Finding a crystal with a given ionisation energy among films that contain indium

Among 9 films that contain indium, the task is to identify a crystal whose ionisation energy equals 4.61 eV within 0.01 eV. Each candidate in turn is calculated with PBEsol+D3(BJ) in SIESTA. Structural relaxation had been carried out with r2SCAN before the properties were calculated.

Earlier calculations give the band gap for each candidate, as shown in the following table.

| candidate | crystal structure | film | band gap (eV) |
|---|---|---|---|
| Ga2InSb3(100) | I-4m2 | 4.4 Å | 0.83 |
| AlIn2Sb3(100) | I-4m2 | 6.8 Å | 0.16 |
| Al2InSb3(100) | Imm2 | 6.7 Å | 0.19 |
| AlIn2P2N(11-20) | P3m1 | 5.8 Å | 0.63 |
| InCdSbS(11-20) | R3m | 8.8 Å | 1.30 |
| Al2GaInSb2P2(010) | Cm | 6.2 Å | 0.62 |
| GaInS3(11-20) | R3c | 6.4 Å | 1.18 |
| In5Sb2P3(100) | Imm2 | 8.6 Å | 1.14 |
| In5Sb2AsP2(11-20) | R3m | 8.7 Å | 0.97 |

Earlier results for films that contain indium indicate that a larger band gap mostly goes together with a higher ionisation energy. The choice of candidates was based on this.

The first calculation is made for GaInS3(11-20) and gives 5.99 eV. The value exceeds the target, and the search therefore moves to a smaller band gap. For Al2InSb3(100), with a band gap of 0.19 eV, the result is 4.76 eV. This is too high, so a crystal with a smaller band gap is tried next: AlIn2Sb3(100), whose band gap is 0.16 eV. It gives 4.61 eV. Since this lies within the tolerance, the crystal in question is the one sought, and the search stops after three runs.